# Matching a target minimum direct gap within sheets that contain antimony

Which of these 12 sheets that contain antimony reaches a minimum direct gap of 0.52 eV (within 0.03 eV)? We check one candidate after another with PBE calculations in CP2K. Earlier calculations give the mean nearest-neighbour distance for each candidate:

```
candidate    mean nearest-neighbour distance (Å)
GaIn2Sb3S9                                2.5951
SnBiSbSe4                                 2.9255
InSbS3                                    2.6658
ScGeSbTe4                                 2.9186
YGe2SbS5                                  2.6971
InSbSe3                                   2.7998
GeBiSbTe4                                 3.0252
InSbTe3                                   3.0112
Sb2As2Te5Se                               2.8726
GaSnSbSe4                                 2.8040
Ge2BiSbS5                                 2.7262
InBi2SbTe6                                3.0565
```

The choice is guided by a trend seen in earlier results for sheets that contain antimony: the ones with a larger mean nearest-neighbour distance mostly have a smaller minimum direct gap.

Starting with Ge2BiSbS5, we get 0.86 eV. That is too high. The next candidate, Sb2As2Te5Se, has a larger mean nearest-neighbour distance (2.8726 Å) and gives 0.49 eV. This crystal meets the target of 0.52 eV within the tolerance, and the search ends.